Screening crystals that contain barium for their minimum direct gap

Using PBEsol in VASP, we calculate the minimum direct gap of 11 crystals that contain barium one by one until a value of 4.225 eV, within 0.200 eV, is found.

For every candidate we already know the mean atomic mass, as given in the following table.

\begin{tabular}{lrr}
\hline
candidate & structure & mean atomic mass (u) \\
\hline
BaCaSn2O6 & Fm-3m & 51.1 \\
Ba2TeSeO6 & Pm & 57.7 \\
BaCaW2O8 & I-4 & 56.1 \\
BaSnS3 & P6\_3/mmc & 70.4 \\
BaAgSeF & P4/nmm & 85.8 \\
BaW2S6 & C2/m & 77.5 \\
BaSc2B2O7 & R32 & 30.1 \\
BaSrZrHfO6 & R-3m & 59.1 \\
BaZr2PbO6 & P4/mmm & 62.3 \\
Ba2ScNbO6 & Amm2 & 50.9 \\
BaPI & Cc & 98.4 \\
\hline
\end{tabular}

To guide the choice, we rely on earlier results for crystals that contain barium: in these, a higher mean atomic mass is mostly found together with a smaller minimum direct gap.

Starting with BaSnS3, we obtain a minimum direct gap of 0.400 eV.

To raise the value, the next candidate is BaSc2B2O7, with a lower mean atomic mass, namely 30.1 u. Its result is 4.272 eV.

Since the result falls within the tolerance, the search ends with this crystal.